Finding the biaxial strain in its plane at which GaSe (single layer) reaches a target maximum zone-centre phonon frequency without LO shift

At which biaxial strain in its plane does the maximum zone-centre phonon frequency without LO shift of GaSe (single layer) reach 291 cm⁻¹, within 1 cm⁻¹? Calculations with PBE in GPAW are used to find it. The choice of setting is restricted to -1.2, 0, +1.2 and +2.4 %.

A first calculation at 0 % yields 300 cm⁻¹. Too high. To find the direction, a second run follows at +1.2 %, giving 295 cm⁻¹. The last two results, joined by a straight line, reach the target at about +2.2 %. At +2.4 %, the nearest available setting, the result is 290 cm⁻¹. This matches the target within tolerance. Three runs in total.